## Finding the biaxial strain in the (111) plane that gives InN (zinc blende) a desired volume per atom

At which biaxial strain in the (111) plane does the volume per atom of InN (zinc blende) come to 16.433 Å³, within 0.030 Å³? We settle this by calculations with PBE in GPAW. Calculations are available only at the following settings: 0, +1, +2 and +3 %.

At 0 %, the first run gives 15.990 Å³.

With the result too low, we can rely on a simple physical fact: stretching a crystal usually gives it more volume. The setting that this suggests next is +2 %, and it gives 16.434 Å³. Since this agrees with 16.433 Å³ within the tolerance, the search is complete after two runs.